A search among crystals that contain barium for a given minimum direct gap: progress report

We are looking for a crystal among 12 crystals that contain barium whose minimum direct gap is 3.364 eV, to within 0.100 eV. Each candidate is calculated with PBEsol in VASP, one after the other.

For each candidate, the mean nearest-neighbour distance is known from previous calculations, as listed below.

| candidate | structure | mean nearest-neighbour distance (Å) |
|---|---|---|
| BaSnNCl | R3m | 2.70 |
| BaSr2Sb2 | Cmc2_1 | 3.30 |
| BaZrO3 | cubic perovskite | 2.26 |
| BaHfSi3O9 | P-6c2 | 1.74 |
| BaHI | P4/nmm | 2.94 |
| BaSr2Zr3O9 | P-3m1 | 2.24 |
| BaGe2O5 | P-1 | 1.90 |
| BaAlGaO3F2 | P-62c | 1.94 |
| BaAgSeF | P4/nmm | 2.67 |
| Ba3SnO4 | Amm2 | 2.42 |
| Ba2LaPO6 | Fm-3m | 2.04 |
| BaCaMg4Sb4 | P2/m | 2.95 |

Within crystals that contain barium, earlier results link a larger mean nearest-neighbour distance to a smaller minimum direct gap in most cases. This relation shapes the choice of candidates. A first run for BaHI yields 2.416 eV. Too low. We therefore moved to a smaller mean nearest-neighbour distance and took BaAgSeF, with 2.67 Å. It yields 1.279 eV. This is a step away from the target. BaAgSeF does not follow the rule of thumb, so the mean nearest-neighbour distance cannot be the whole story. Since the value is too low, we picked BaAlGaO3F2, which has a smaller mean nearest-neighbour distance of 1.94 Å. The result is 4.048 eV. A linear estimate from the two most recent results gives a mean nearest-neighbour distance of about 2.12 Å. The nearest remaining crystal is Ba2LaPO6, with 2.04 Å, and it gives 4.127 eV. Against the rule of thumb, Ba2LaPO6 takes us further from the target. Clearly the mean nearest-neighbour distance is not the only factor. Since the value is too high, we picked BaZrO3, which has a larger mean nearest-neighbour distance of 2.26 Å. The result is 3.350 eV. The result lies close enough to 3.364 eV, which makes this crystal the one we wanted. The search ended after five runs.